Adjustment of biaxial strain in the (010) plane to set the mean nearest-neighbour distance of NiPt3Si4 (Pm)

Calculations with PBE in VASP 6.6.1 were used to find the biaxial strain in the (010) plane giving NiPt3Si4 (Pm) a mean nearest-neighbour distance of 2.390 Å, within 0.001 Å. No runs were possible between or beyond the listed settings, which were -2, -1, 0, +1 and +2 %.

At -2 %, the first run gave 2.379 Å. So far the value had been too low. It is known that stretching a crystal usually moves its atoms apart. On that basis -1 % was chosen next, and it gave 2.385 Å. From the last two runs, a linear estimate pointed to about -0.2 %. At 0 %, the nearest setting available, the result was 2.390 Å. That met the target of 2.390 Å within the tolerance, so the search stopped.

The following table lists the runs in the order they were made.

\begin{tabular}{lr}
\hline
strain (\%) & mean nearest-neighbour distance (Å) \\
\hline
-2 & 2.379 \\
-1 & 2.385 \\
0 & 2.390 \\
\hline
\end{tabular}